## A search among films with (100) faces for a given minimum direct gap

Which of 14 films with (100) faces has a minimum direct gap of 0.7 eV, within 0.1 eV? The minimum direct gap is calculated for one candidate at a time, with PBEsol in VASP. Earlier calculations give the mean nearest-neighbour distance of each candidate. The table lists these values.

<table>
<tr><th>candidate</th><th>crystal structure</th><th>film</th><th>mean nearest-neighbour distance (Å)</th></tr>
<tr><td>BaZrS3(100)</td><td>Pnma</td><td>3.5 Å</td><td>2.57</td></tr>
<tr><td>CdO(100)</td><td>P4_2/mnm</td><td>12.2 Å</td><td>2.13</td></tr>
<tr><td>Al5AsP4(100)</td><td>I-4</td><td>17.4 Å</td><td>2.36</td></tr>
<tr><td>InBAsP(100)</td><td>Pmn2_1</td><td>5.5 Å</td><td>2.11</td></tr>
<tr><td>TaAlO4(100)</td><td>C2/m</td><td>11.6 Å</td><td>1.87</td></tr>
<tr><td>ZrHfO4(100)</td><td>P2_1</td><td>10.1 Å</td><td>2.05</td></tr>
<tr><td>AlGa2InO6(100)</td><td>–</td><td>12 Å, In at the surface</td><td>1.87</td></tr>
<tr><td>Ga2SeS(100)</td><td>Pmn2_1</td><td>9.3 Å</td><td>2.31</td></tr>
<tr><td>Al2Ga3As2P3(100)</td><td>Imm2</td><td>7.8 Å</td><td>2.36</td></tr>
<tr><td>SrCaTi2O6(100)</td><td>I-42m</td><td>8.1 Å</td><td>1.98</td></tr>
<tr><td>Zn5Se4S(100)</td><td>I-4m2</td><td>5.9 Å</td><td>2.36</td></tr>
<tr><td>YSc2In3N6(100)</td><td>C2/m</td><td>20.9 Å</td><td>2.26</td></tr>
<tr><td>ScInO3(100)</td><td>C2/m</td><td>23.0 Å</td><td>2.05</td></tr>
<tr><td>HfTiO4(100)</td><td>C2/m</td><td>15.0 Å</td><td>1.96</td></tr>
</table>

Among films with (100) faces, a larger mean nearest-neighbour distance mostly goes with a smaller minimum direct gap. This follows from earlier results and guides the search.

For Ga2SeS(100), the first candidate, the calculated minimum direct gap is 1.4 eV. The result is above the target. The next choice is Al5AsP4(100), with a larger mean nearest-neighbour distance of 2.36 Å. It gives 1.0 eV. The value exceeds the target. BaZrS3(100), whose mean nearest-neighbour distance is larger at 2.57 Å, is calculated next. It gives 0.7 eV. The result is close enough to the target of 0.7 eV. This crystal is the answer, found after three runs.